In this example we search 10 crystals that contain tungsten for a density of states near the Fermi level of 0.69 states/eV per atom, allowing 0.02 states/eV per atom, and we calculate the density of states near the Fermi level of one candidate at a time with PBE in ABINIT. All crystal structures had first been relaxed with r2SCAN, and the calculations were then carried out on those structures.

The table below lists the mean atomic mass of every candidate, which is known in advance.

```
candidate    structure  mean atomic mass (u)
PtRhW6          P4/mmm                175.13
WSiC2              R3m                 58.99
WSi2C3            P3m1                 46.01
VWSi4             Cmmm                 57.85
WN         zinc blende                 98.92
TiWSi2            Pmm2                 71.97
WN            wurtzite                 98.92
TiNbAl5W        P4/mmm                 57.44
WN             WC type                 98.92
WN           rock salt                 98.92
```

Since earlier results for crystals that contain tungsten mostly pair a higher mean atomic mass with a higher density of states near the Fermi level, we can use the mean atomic mass to steer the search among these candidates.

The first candidate is VWSi4, and the calculation gives a density of states near the Fermi level of 0.32 states/eV per atom.

Since the value is too low, the search turns to a higher mean atomic mass, choosing WN (wurtzite) (98.92 u). It gives 0.69 states/eV per atom.

That falls within the tolerance, so the search ends here with this crystal after two runs.